Target: a minimum direct gap of 0.880 eV within 0.040 eV, among 9 crystals that contain selenium. Each candidate is calculated in turn with PBE+D3(BJ) in Quantum ESPRESSO.

Earlier calculations provide the mean nearest-neighbour distance of every candidate, listed below.

```
candidate    structure  mean nearest-neighbour distance (Å)
Bi2Sb2Se3S3        R3m                                2.788
Bi2Se3            R-3m                                2.904
Ga2SeS          P6_3mc                                2.408
Bi2TeSeS           R3m                                2.946
Se2S                C2                                2.271
Al4Se3S             Pm                                2.401
GaIn3Se3S         P3m1                                2.582
BaSe2           I4/mmm                                2.726
BiSb3Te4Se2        R3m                                2.985
```

In earlier results for crystals that contain selenium, the minimum direct gap is mostly smaller where the mean nearest-neighbour distance is larger. Candidates are chosen accordingly. First candidate: Bi2Se3, giving 0.153 eV. The result is too low, so Ga2SeS follows, with a smaller mean nearest-neighbour distance of 2.408 Å. It yields 1.185 eV. A straight line through the last two results puts the target at a mean nearest-neighbour distance of about 2.555 Å. Of those left, GaIn3Se3S comes nearest (2.582 Å) and gives 0.458 eV. Search ended without a match after three runs. From the results and the search rule, the wanted crystal should have a mean nearest-neighbour distance between 2.408 Å and 2.582 Å, but no untried candidate falls in that range. Closest result: Ga2SeS, at 1.185 eV.